We determine the share of Zn replaced by Mg at which ZnO (wurtzite) attains a density of 3.481 g/cm³ to within 0.100 g/cm³, using PBEsol in VASP. The accessible settings are restricted to 0, 25, 50, 75 and 100 %.

We start at 100 % and obtain 2.829 g/cm³. The first run used a setting at one end of the available range and gave a value below the target, so only settings on one side remain. The next run, at 50 %, gives 4.262 g/cm³.

Drawing a straight line through the last two results points to about 77 %. The run at 75 %, closest to this, gives 3.543 g/cm³. The search is complete after three runs, since this value matches the target within the tolerance.